# Setting the strain along [010] under uniaxial stress so that HfTi2WO8 (Cm) has the required volume per atom

Find the strain along [010] under uniaxial stress that brings the volume per atom of HfTi2WO8 (Cm) to 12.450 Å³ within 0.010 Å³. Calculations use LDA in the unnamed code. The available settings are 0, +1.5, +3 and +4.5 %. Runs cannot be performed anywhere else.

The first run, at +3 %, gives 12.537 Å³. The current result is too high. Given that stretching a crystal usually gives it more volume, 0 % is the sensible next choice, and it yields 12.369 Å³. Linearly, the target would lie at about +1.4 %. The closest setting available is +1.5 %. It gives 12.444 Å³. That is close enough to the target, so we stop here.